### A wanted bulk modulus among crystals of space group Pm-3n that contain niobium

Target: a bulk modulus of 186 GPa, within 3 GPa. Candidates: 10 crystals of space group Pm-3n that contain niobium. I calculate them one by one with PBEsol, in VASP 6.6.1.

Earlier calculations give the formation energy of each candidate:

| candidate | formation energy (eV/atom) |
|---|---|
| Nb3Si | −0.424 |
| Nb3Os | −0.270 |
| TaNb3 | 0.072 |
| Nb3Ir | −0.438 |
| Nb3Cd | 0.167 |
| Nb3Rh | −0.285 |
| Nb3Sb | −0.342 |
| Nb3In | −0.010 |
| Nb3Pt | −0.427 |
| Nb3Pb | 0.063 |

My choice follows earlier results for crystals of space group Pm-3n that contain niobium, in which the bulk modulus is mostly lower where the formation energy is higher. The first calculation, for Nb3Si, gives 197 GPa. That is above the target. Next is Nb3Sb, with a higher formation energy of −0.342 eV/atom. Result: 188 GPa. So this is the one, and I stop here.